Which of 10 crystals of three elements has a minimum direct gap of 0.9 eV, to within 0.2 eV? Candidates are calculated one after another with PBEsol in SIESTA. Relaxation of the crystal structures had been carried out beforehand with r2SCAN.

The mean atomic mass of each candidate is already known and is listed below.

| candidate | structure | mean atomic mass (u) |
|---|---|---|
| Sc4InN5 | I4/m | 36 |
| Ga2CdS4 | spinel | 54 |
| AlBO3 | R-3c | 17 |
| BiFeO3 | R3c | 63 |
| YOF | P4/nmm | 41 |
| LaInO3 | Pnma | 60 |
| LiMnF3 | R-3 | 24 |
| Al3BN4 | Cm | 18 |
| Cd8Te7Se | Pmm2 | 117 |
| Sc3AlN4 | Pm | 27 |

Previous results for crystals of three elements suggest that the minimum direct gap is mostly smaller when the mean atomic mass is higher, and the candidates are chosen accordingly.

The initial calculation, for LaInO3, returns 2.8 eV. Too high, so Cd8Te7Se is tried next, with a higher mean atomic mass of 117 u. Its result is 0.5 eV. This lies below the target. With its lower mean atomic mass of 63 u, BiFeO3 is calculated next and gives 1.0 eV. This lies within the tolerance around the target of 0.9 eV, so this crystal is the one sought. The search required three runs.